## Crystals of three elements: a search by longitudinal speed of sound

In this exercise I search 8 crystals of three elements for a longitudinal speed of sound of 4.909 km/s, within 0.200 km/s, calculating one candidate at a time with vdW-DF2 in VASP 6.6.1. The following table gives the known mean atomic mass of every candidate.

```
candidate,mean atomic mass (u)
Si7PbC8 (F-43m),31.2
MnCoF6 (R-3),28.5
MnNiF6 (R-3),28.5
LiBS2 (I-42d),20.5
Si7GeC8 (F-43m),22.8
Ti2CoW (P4/mmm),84.6
Si7SnC8 (F-43m),25.7
Mg4SeO3 (Pm-3m),28.0
```

In earlier results for crystals of three elements, the mean atomic mass and the longitudinal speed of sound mostly move in opposite directions: a higher mean atomic mass usually means a lower longitudinal speed of sound. I let this guide the search.

1. For Si7PbC8, the first candidate, I get a longitudinal speed of sound of 9.151 km/s.
2. Too high. The next candidate should have a higher mean atomic mass, so I pick Ti2CoW (84.6 u), which gives 5.035 km/s.

This is the crystal I was looking for, so the search ends after two runs.